A computational search of crystals of space group Pm that contain arsenic for a specified mean nearest-neighbour distance

Using PET-OMat-S in UPET 0.3.1, we calculate the mean nearest-neighbour distance of 13 crystals of space group Pm that contain arsenic in sequence until one reaches 3.2083 Å within 0.0100 Å. Known values of mean atomic mass for the candidates are as follows.

```
candidate	mean atomic mass (u)
Ga5InSbAs2P3	69.0
Cs9K3In2As6	99.6
GaIn3SbAs3	95.1
Fe3NiSbAs7	72.7
AlIn3AsP3	67.4
Zr4As5P3	69.4
Fe3NiSb3As5	80.5
B4Sb2AsP	49.1
Al3InAs3P	56.4
Al3GaSb2AsP	62.5
Al4Sb2AsP	57.2
Al2Ga2Sb3As	79.2
Al3InAs2P2	50.9
```

Among crystals of space group Pm that contain arsenic, previous calculations indicate that those with a higher mean atomic mass tend to have a larger mean nearest-neighbour distance. The search uses this trend.

The first candidate is B4Sb2AsP, with a mean nearest-neighbour distance of 2.0681 Å.

The value is too low. Next comes Cs9K3In2As6, with a higher mean atomic mass of 99.6 u, giving 3.2092 Å.

The search concludes with this crystal, which matches the target.